Target: a shear modulus of 8.6 GPa, within 2.0 GPa. The candidates are 9 crystals that contain nickel. We run SevenNet-l3i5 calculations in SevenNet 0.13.0, one crystal after another.

Earlier calculations cover the volume per atom of each candidate. The values are collected in this table.

| candidate | volume per atom (Å³) |
|---|---|
| Co2NiRu2 (R3m) | 12.4 |
| CrNi4 (I4/m) | 10.9 |
| Ni4Pt2Si3 (Amm2) | 12.9 |
| Co3Ni2Pd5 (P3m1) | 13.4 |
| ScVNi2 (P4/mmm) | 14.1 |
| NiPd2PtSi4 (Pm) | 14.5 |
| SrZrNi4P4 (C2/m) | 14.3 |
| MnCoNiPt (Pmm2) | 12.7 |
| NiPdSn8 (C222) | 24.0 |

In earlier results for crystals that contain nickel, candidates whose volume per atom is larger mostly have a shear modulus that is lower. We rely on this when choosing.

The search begins with MnCoNiPt, which gives 85.3 GPa. The result is above the target. The next candidate should have a larger volume per atom. We take NiPd2PtSi4, whose volume per atom is 14.5 Å³, and get 36.6 GPa. Too high. We move to a larger volume per atom and try NiPdSn8 (24.0 Å³). The result is 9.3 GPa. This crystal meets the target of 8.6 GPa within the tolerance. We stop here, after three runs.